For In2CoAu (Cmmm), the share of Co replaced by Cu is varied until the density reaches 9.898 g/cm³ within 0.020 g/cm³. Each run is a PBEsol calculation in SIESTA 5.4.2. At present, the runs are limited to 0, 33.3, 66.7 and 100 %.

The first run, at 0 %, gives 10.226 g/cm³. Starting from an end of the range produced a value that was too high, so all remaining candidates lie on one side. Next in line is 66.7 %, with a result of 10.044 g/cm³. Still short of the target, though in the right direction. Going on to 100 % gives 9.896 g/cm³. This is within the tolerance, so the search ends here. The value of 9.898 g/cm³ itself would fall at about 99.6 %, by interpolation between the runs.